The question is at which biaxial strain in the (0001) plane the density of CrNiAs (P-62m) reaches 7.93 g/cm³, within 0.01 g/cm³. We answer it with PBE calculations in the unnamed code. Each run must use one of the settings -3.6, -2.4, -1.2 and 0 %. Other settings are not available.

Run 1 is made at 0 %. Result: 7.63 g/cm³. Known from physics: stretching a crystal usually lowers its density. With the current value too low, the search moves to -1.2 % and obtains 7.72 g/cm³. Drawing a straight line through the last two results, we expect the target near -4.0 %. The closest setting we can use is -3.6 %. It gives 7.93 g/cm³. With this, the target of 7.93 g/cm³ is met within the tolerance, and the search stops.